For TaAlSiGeO8 (I-4m2), the minimum direct gap is to be brought to 3.830 eV, within 0.005 eV, by varying the biaxial strain in the (001) plane. Calculations with PBE in SIESTA supply the values. All structures had been relaxed with r2SCAN before these calculations. The accessible settings are limited to -0.5, 0, +0.5 and +1 %.

A first calculation at 0 % yields 3.900 eV. The result lies above the target. To learn which way to move, a second run is made at +1 %. It gives 3.827 eV. This is within the tolerance, and the search ends. Exactly 3.830 eV would correspond, by interpolation, to about +0.959 %.